Calculations with PBEsol in Quantum ESPRESSO are used to determine the thickness of a film with (11-20) faces at which the mean nearest-neighbour distance of Ca3SeS2 (P-6m2) equals 2.6980 Å, within 0.0030 Å. Calculations are available only at the following settings: 4, 6, 8 and 10 Å.

Run 1 is made at 6 Å and gives 2.6919 Å. The value is too low. One run does not indicate the direction, so a second run follows at 10 Å, giving 2.7250 Å.

Since the results at 6 Å and 10 Å bracket the target, a run is made at 8 Å, which lies between them. It gives 2.6997 Å. The deviation from the target is within the tolerance. The search therefore ends.